Task: find the biaxial strain in the (001) plane at which the minimum direct gap of CS2 (P4_2/mnm) reached 3.575 eV, within 0.005 eV. Calculations were run with mBEEF in VASP 6.6.1. The crystal structures had been relaxed with HSE06+D3 before these calculations. Runs were possible only at 0, +0.75, +1.5 and +2.25 %.

A first calculation at 0 % gave 3.512 eV. The result of the first run, made at an end of the range of settings, was too low. That left only the settings on one side. +0.75 % was tried next and gave 3.547 eV.

The last two results, joined by a straight line, put the target near +1.35 %. The next run was at +1.5 %, the closest available, and gave 3.577 eV. This result was close enough to the target of 3.575 eV, within the tolerance, and the search was finished.